We have 10 crystals that contain vanadium and want one whose effective hole mass is 2.531 mₑ, plus or minus 0.060 mₑ. One candidate at a time, we calculate it with PBEsol in VASP. Just so it's clear, the relaxation of the structures was done earlier, with PBE. Each candidate's band gap is already known from earlier calculations, and the table shows them.

| candidate | structure | band gap (eV) |
|---|---|---|
| VBi2AsO8 | I-4 | 2.378 |
| NbVO5 | Pmn2_1 | 1.813 |
| Hf2VAlO8 | I-4 | 1.677 |
| NbVS5 | Pmn2_1 | 0.641 |
| MgV2SiO8 | Amm2 | 0.776 |
| NbVZnCdO7 | P1 | 2.807 |
| VGaO4 | Cmmm | 0.389 |
| Li2NbVO6 | R-3 | 1.269 |
| LuVO4 | I4_1/amd | 2.834 |
| MgV2GeO8 | Amm2 | 0.736 |

We can lean on what is known for crystals that contain vanadium. There, those with a larger band gap have mostly shown a larger effective hole mass, and this guides the choice.

The first candidate is VGaO4, which gives 1.868 mₑ. Since that's too low, we look for a larger band gap. For MgV2SiO8 the band gap is 0.776 eV, and the result is 2.515 mₑ. This result falls within the tolerance, which makes this crystal the one being looked for.